# Selecting one of the crystals that contain cobalt by its longitudinal speed of sound

Aim: to find which of 14 crystals that contain cobalt has a longitudinal speed of sound of 6.296 km/s, within 0.080 km/s. The longitudinal speed of sound is calculated with PET-OMat-S in UPET, one candidate at a time.

Below is the known mean atomic mass of every candidate.

| candidate | structure | mean atomic mass (u) |
|---|---|---|
| CoNiPd | P3m1 | 75 |
| Al4CoAs4Se | R3m | 55 |
| CoPt7Si8 | Pm | 103 |
| Fe2CoNi2Pd3 | Amm2 | 76 |
| Co3RuSi8 | Cmmm | 42 |
| FeCo8Se3S5 | I4mm | 54 |
| CoNi5 | C2/m | 59 |
| CoNi4Si10 | R-3m | 38 |
| Co3NiH4 | Pm-3m | 30 |
| Fe3Co5 | Pmm2 | 58 |
| Co3C | R-3c | 47 |
| Co2NiPdGe4 | Pm | 72 |
| Co9Rh | Amm2 | 63 |
| AlCoCu2 | R-3m | 53 |

Within crystals that contain cobalt, the mean atomic mass and the longitudinal speed of sound have so far tended to move in opposite directions, those with a higher mean atomic mass mostly having a lower longitudinal speed of sound. This informs the selection.

First to be calculated is CoNiPd, with 5.422 km/s.

This is too low, so a crystal with a lower mean atomic mass is taken next: AlCoCu2, with 53 u. It gives 5.308 km/s.

AlCoCu2 does not follow the working rule: its result lies further from the target. The mean atomic mass cannot be the whole story, so the search proceeds. Since the value lies below the target, Co3NiH4 is chosen for its lower mean atomic mass of 30 u. Its result is 6.294 km/s.

This crystal meets the target of 6.296 km/s, which concludes the search after three runs.